Task: among 12 crystals of space group R3m that contain nitrogen, find one with a formation energy of -0.36 eV/atom, within 0.07 eV/atom. I compute one candidate at a time, using MACE-MPA-0 in MACE.

The volume per atom of every candidate is already known from earlier calculations. I list them here.

| candidate | volume per atom (Å³) |
|---|---|
| HgSnN2 | 17.00 |
| CaAsCN | 21.42 |
| Ga2In5N7 | 14.89 |
| Sc4Al3N7 | 10.23 |
| CdSnN2 | 16.27 |
| TaNb3CN3 | 11.13 |
| ZrHfCN | 12.27 |
| ZnSnN2 | 14.10 |
| ZnAlSeN | 15.71 |
| In8As4P3N | 26.43 |
| In5P4N | 24.40 |
| Ga3InN4 | 12.68 |

I rely on a trend seen in earlier results for crystals of space group R3m that contain nitrogen: a larger volume per atom usually means a higher formation energy. HgSnN2 comes first. It gives 0.69 eV/atom. Too high. Moving to a smaller volume per atom, the next choice is TaNb3CN3 (11.13 Å³), which yields -0.87 eV/atom. Linear estimate: the target lies near a volume per atom of 13.05 Å³. The closest remaining candidate is Ga3InN4 (12.68 Å³), which gives -0.33 eV/atom. This crystal meets the target. Done after three runs.